### Which of the crystals that contain niobium has the wanted mean nearest-neighbour distance

Among 13 crystals that contain niobium, we look for one with a mean nearest-neighbour distance of 2.73 Å ± 0.04 Å. Candidates are calculated one by one with r2SCAN in VASP. The mean atomic mass of each candidate is already known:

\begin{tabular}{lrr}
\hline
candidate & structure & mean atomic mass (u) \\
\hline
ZrNbN2 & P-6m2 & 53.0 \\
MgNbVO6 & Cm & 29.3 \\
NbWO4 & Pmn2\_1 & 56.8 \\
Ta4NbV3C4 & Pm & 84.8 \\
NaNbO2 & P6\_3/mmc & 37.0 \\
Ta3NbMo4 & P4/mmm & 127.4 \\
CsNbO3 & P4mm & 54.8 \\
NbCo2Ni & P4/mmm & 67.4 \\
NbWSi4 & Cmme & 64.8 \\
TaNbO5 & Cm & 50.6 \\
Nb2AlCu & Pmmm & 69.1 \\
Ca2NbSnO6 & P4/mmm & 38.8 \\
TaNbS8 & P422 & 53.0 \\
\hline
\end{tabular}

Guide: among crystals that contain niobium, earlier results link a higher mean atomic mass with a larger mean nearest-neighbour distance in most cases. First candidate: TaNbS8, with 2.25 Å. Too low, so next a crystal with a higher mean atomic mass: Nb2AlCu, at 69.1 u. It gives 2.74 Å. This matches the target of 2.73 Å, so this crystal is the one sought. The search ends after two runs.